## Which biaxial strain in the (11-20) plane sets the density of Y2NiRu3 (R-3m) to a given value

Target: density of Y2NiRu3 (R-3m) equal to 8.840 g/cm³ within 0.010 g/cm³, varying biaxial strain in the (11-20) plane. Method PBEsol, code VASP. There are no runs outside 0, +1, +2 and +3 %, so intermediate settings cannot be checked.

I began at 0 % and got 9.006 g/cm³.

The last value is too high, and stretching a crystal usually lowers its density. The next setting is therefore +2 %, with a result of 8.845 g/cm³.

The target was 8.840 g/cm³, and this result is within the tolerance, which ends the search.